### Which of the crystals of four elements has the wanted mean nearest-neighbour distance

Here the question is which of 12 crystals of four elements gives a mean nearest-neighbour distance of 2.6737 Å. A deviation of 0.0200 Å is allowed. The mean nearest-neighbour distance is calculated candidate by candidate, using PET-OMat-S in UPET. No calculation is needed for the mean atomic mass. It is known for every candidate, as listed.

| candidate | structure | mean atomic mass (u) |
|---|---|---|
| Hf2WSiO8 | R3m | 58.1 |
| Zr2Hf2CN3 | P3m1 | 74.2 |
| Ti3Al2Mo3C4 | P-3m1 | 44.5 |
| HfTaVC3 | P3m1 | 74.4 |
| Hf3Nb2WN6 | Cmmm | 82.4 |
| SiGeSn2Pb2 | P3m1 | 125.4 |
| Cd3TeSeS | Imm2 | 96.0 |
| Sc2GaInN4 | Pmmm | 41.3 |
| Mn2AgPdAs2 | P-4m2 | 79.0 |
| MnNiPdPt | Pmmm | 103.8 |
| Ti4MoCN4 | R3m | 35.5 |
| B3BiSbAs | P3m1 | 73.0 |

Earlier results for crystals of four elements show a trend. Those with a higher mean atomic mass mostly have a larger mean nearest-neighbour distance. This guides the choice.

Start with Hf2WSiO8. The calculation gives 1.8077 Å. Too low. The next candidate needs a higher mean atomic mass. That is MnNiPdPt, at 103.8 u. Its result is 2.6777 Å. That is close enough to 2.6737 Å. So this crystal is the answer. It took two runs.